**Tuning the lattice parameter a of Cu2O (Pn-3m) by pressure**

At which pressure does the lattice parameter a of Cu2O (Pn-3m) come to 4.1538 Å, within 0.0070 Å? The question is addressed by calculations with PET-OMat-S+D3(BJ), carried out in UPET 0.3.1. Runs can be carried out at 0, 4, 8, 12 and 16 GPa, and at no other settings.

A first calculation is made at 0 GPa and gives 4.2348 Å.

Given that pressure usually shortens the lattice parameters, and that the present value is too high, the setting 4 GPa follows. Its result is 4.1929 Å.

A linear estimate based on the last two results gives about 7.7 GPa. At 8 GPa, the nearest available setting, the value is 4.1571 Å.

That value is acceptable, and the search is complete.